### GaAlN2 (P4/mmm): the strain along [110] under uniaxial stress required for a specified minimum direct gap

Calculations with PBEsol in the unnamed code were used to establish the strain along [110] under uniaxial stress at which GaAlN2 (P4/mmm) attained a minimum direct gap of 2.24 eV, with a tolerance of 0.01 eV. The grid of settings comprised -0.5, 0, +0.5 and +1 % only.

The search began at 0 %, where the value was 2.22 eV.

As the first result lay below the target and its dependence on the setting was not yet known, the next run was made at -0.5 %. This gave 2.24 eV. This agreed with the target of 2.24 eV within the tolerance, and no more runs were needed after two runs.